## Biaxial strain in the (0001) plane as a means of setting the band gap of W2Mo2SeS7 (P3m1)

Calculations with r2SCAN, run in GPAW 26.7.0, are used to locate the biaxial strain in the (0001) plane at which the band gap of W2Mo2SeS7 (P3m1) comes to 0.259 eV, with a tolerance of 0.030 eV. The crystal structures had been relaxed beforehand with PBE+D3(BJ). Calculations are available at -2, -1, 0, +1 and +2 % and at no other settings.

A first calculation is made at 0 % and returns 0.659 eV. With only one value, and that one above the target, the direction of the next step is not yet known. A run at -2 % is therefore added, giving 0.821 eV. The value moved away from the target. A run at +1 %, on the other side, yields 0.452 eV. A straight line through the last two runs reaches the target at about +2.6 %. The nearest available setting is +2 %, which gives 0.260 eV. The target of 0.259 eV is thereby met within the tolerance, after four runs in all.